### Which of the crystals that contain magnesium has the wanted formation energy?

Here the question is which of 13 crystals that contain magnesium reaches a formation energy of −1.575 eV/atom, give or take 0.070 eV/atom. The formation energy is computed for one candidate at a time, with PBE in the unnamed plane-wave code.

For each candidate, the volume per atom is available from earlier calculations:

\begin{tabular}{lrr}
\hline
candidate & structure & volume per atom (Å³) \\
\hline
MgAl7 & P-6m2 & 17.3 \\
MgIn3 & I4/mmm & 25.5 \\
MgTi2GeO6 & R3 & 11.3 \\
Mg2As2O7 & C2/m & 12.3 \\
Mg2Cd2TeSe3 & P3m1 & 30.1 \\
LaMg & CsCl type & 31.2 \\
MgCdSn2PbS5 & Amm2 & 23.7 \\
MgMn6Sn6 & P6/mmm & 17.7 \\
Na4Mg2CS2 & P4/mmm & 20.7 \\
MgGeSn2O6 & R3 & 12.7 \\
Mg2HgGeO4 & R3m & 14.3 \\
MgGa2P2 & R-3m & 19.8 \\
MgHgS2 & P-4m2 & 24.9 \\
\hline
\end{tabular}

For crystals that contain magnesium, earlier results suggest that the formation energy is mostly higher where the volume per atom is larger. We use this as a guide. We start with MgMn6Sn6, which gives −0.002 eV/atom. Because the last result is too high, the next choice is MgTi2GeO6, a crystal with a smaller volume per atom (11.3 Å³). It gives −2.532 eV/atom. A linear estimate from the last two results places the target near a volume per atom of 13.7 Å³. The nearest remaining candidate is Mg2HgGeO4 (14.3 Å³), which yields −1.595 eV/atom. That is within the tolerance, so the search ends with this crystal.